This search aims to find the pressure at which AlAgS2 (I-42d) attains a lattice parameter a of 5.742 Å, to within 0.002 Å, using MACE-MPA-0+D3(BJ) calculations in MACE 0.3.16. Because the runs could be performed only at 0, 1, 2 and 3 GPa, the search for the wanted value is restricted to these settings.

Starting at 0 GPa, the calculation returns 5.768 Å. The value so far was too high. Because pressure usually shortens the lattice parameters, the next run used 1 GPa, which gave 5.754 Å. A linear estimate from the last two runs points to about 1.9 GPa, so we run at 2 GPa, the closest available setting, and obtain 5.742 Å. This meets the target of 5.742 Å within the tolerance, and the search stops.